# Locating the pressure at which Mo3Sb7 (Im-3m) attains a prescribed lattice parameter a

This section follows a search for the pressure that gives Mo3Sb7 (Im-3m) a lattice parameter a of 9.627 Å, within 0.005 Å, the lattice parameter a being calculated with PBE in VASP. Only the settings 0, 1, 2, 3 and 4 GPa are open to calculation, which means that the value in question has to be located within this fixed set.

Starting at 3 GPa, one obtains 9.575 Å. It is known that pressure usually shortens the lattice parameters. With the current value too low, this fixes the side on which the search must continue, and the run with 1 GPa returned 9.629 Å. This lies within the tolerance, and the search ends here.